**Adjusting thickness of a film with (110) faces to reach a chosen band gap in ThSiO4 (I4_1/amd)**

Calculations with r2SCAN+SOC in the unnamed code were used to find the thickness of a film with (110) faces that brought the band gap of ThSiO4 (I4_1/amd) to 4.34 eV, within 0.02 eV. Structures used here came from an earlier relaxation with r2SCAN. Runs were possible only at 5, 7.6, 10.1 and 12.6 Å.

The series began at 12.6 Å, with a result of 4.75 eV. The result of the first run, made at an end of the range of settings, was too high. That left only the settings on one side. 10.1 Å was tried next and gave 4.71 eV. The last step went the right way but not far enough, so the next run was at 7.6 Å, further on. It gave 4.59 eV. The change went toward the target but did not reach it. A run further on, at 5 Å, gave 4.35 eV. The result lay within the tolerance, so the search stopped there.